For Cu3Ag3Sn2 (Amm2) we are looking for the biaxial strain in the (001) plane that gives a volume per atom of 16.035 Å³, with a tolerance of 0.020 Å³. The calculations use PBEsol in GPAW. The settings we can run are -1.6, -0.8, 0, +0.8 and +1.6 %, and those are the only ones available to us.

A first run at 0 % gives 16.193 Å³.

Here the physics tells us where to go: stretching a crystal usually gives it more volume. Our value is too high, so we step to −1.6 % and get 16.036 Å³.

That is within the tolerance, and the search stops after two runs.